This entry searches 13 crystals of space group P-4m2 for a density of 5.640 g/cm³ within 0.200 g/cm³, calculating one candidate at a time by PET-OMAD-S+D3(BJ) in UPET. The mean atomic mass of each candidate is already known and is listed below.

| candidate | mean atomic mass (u) |
|---|---|
| Al2SbAs | 62.66 |
| ZrTiO4 | 33.85 |
| ScTaO4 | 48.32 |
| GaAlN2 | 31.18 |
| ZnCdTe2 | 108.25 |
| GaInSb2 | 107.02 |
| GaAlSb2 | 85.06 |
| Hg6SeS5 | 120.23 |
| In2AsP | 83.88 |
| GaAlP2 | 39.66 |
| Al5GaP6 | 32.54 |
| Cd2TeSe | 107.85 |
| AlGa2InAs4 | 72.62 |

The choice is guided by a trend seen earlier for crystals of space group P-4m2. Where the mean atomic mass is higher, the density is mostly higher as well.

I start with GaAlN2 and obtain 4.819 g/cm³.

To bring the value up I take ScTaO4, whose mean atomic mass of 48.32 u is higher. It yields 7.886 g/cm³.

From the last two results, a straight line points to a mean atomic mass of about 35.77 u. I take ZrTiO4, whose mean atomic mass of 33.85 u is the closest remaining, and get 5.526 g/cm³.

That meets the target: ZrTiO4 gives 5.526 g/cm³, after three runs in all.